### Screening crystals that contain indium for a wanted value of the elastic constant C12

This experiment searches 15 crystals that contain indium for an elastic constant C12 of 18 GPa, allowing 4 GPa either way. Each candidate is calculated separately with PET-MAD-S 1.6, using UPET. The following values of volume per atom come from earlier calculations on the candidates.

```
candidate     structure  volume per atom (Å³)
AlInTeC             R3m                  22.5
Ga2InSb2N         I-4m2                  23.5
MgIn2As2           R-3m                  24.8
Ga5InN6          P4/mmm                  10.0
Ti4InGeC2         P-6m2                  14.2
Ga2InN3           P-3m1                  10.4
YInN2              R-3m                  13.5
Ga4InAs4N           R3m                  21.2
Al3In3Sb4As2       P3m1                  30.0
Al3Ga4InAs8        P3m1                  23.5
Ga3InSb2P2          R3m                  25.9
In5BN6             P31m                  13.4
In2SbN            P-4m2                  23.8
Al4In2As5N         P3m1                  22.4
CsRbInAgCl6       F-43m                  28.7
```

Earlier results for crystals that contain indium show that those with a larger volume per atom mostly have a lower elastic constant C12. This guides the choice of the next candidate.

1. The first candidate is Ga5InN6, with an elastic constant C12 of 68 GPa.
2. Because the last result exceeds the target, Ti4InGeC2 is taken next for its larger volume per atom of 14.2 Å³. Its result is 71 GPa.
3. The result for Ti4InGeC2 moved away from the target, against the rule of thumb, so the volume per atom is not all that counts. The search continues. Since the value is too high, the next crystal should have a larger volume per atom. The choice is AlInTeC, at 22.5 Å³, and it yields 41 GPa.
4. Joining the last two results by a straight line gives a volume per atom of roughly 28.9 Å³ for the target. The nearest candidate left is CsRbInAgCl6 (28.7 Å³), and it gives 19 GPa.

This value satisfies the tolerance, and the search among the crystals stops with this one.